Search for the biaxial strain in the (001) plane that brings the volume per atom of Ni8Si7Ge (Cm) to 11.91 Å³, within 0.01 Å³. The values are calculated with PBEsol in VASP. The calculations can be done at -1.5, -1, -0.5 and 0 % and at no other setting.

The search begins at 0 %, with a result of 11.98 Å³. Because stretching a crystal usually gives it more volume and the current value is too high, the next setting to try is -0.5 %. This yields 11.91 Å³. That meets the tolerance, and the search stops after two runs.